Biaxial strain in the (0001) plane as a handle on the density of Al2SbAs (R3m)

For Al2SbAs (R3m), the task is to tune the biaxial strain in the (0001) plane until the density is 3.848 g/cm³ to within 0.009 g/cm³. The calculations were done with PBE in the unnamed code. Only -1.6, -0.8, 0, +0.8 and +1.6 % are available as settings for the runs, so intermediate values can't be checked directly.

Starting at 0 %, the result is 3.890 g/cm³. The current value is too high, and stretching a crystal usually lowers its density. That makes +0.8 % the sensible next step. It gave 3.844 g/cm³.

This one is inside the tolerance, which ends the search. Interpolated between the runs, the setting for exactly 3.848 g/cm³ is about +0.730 %.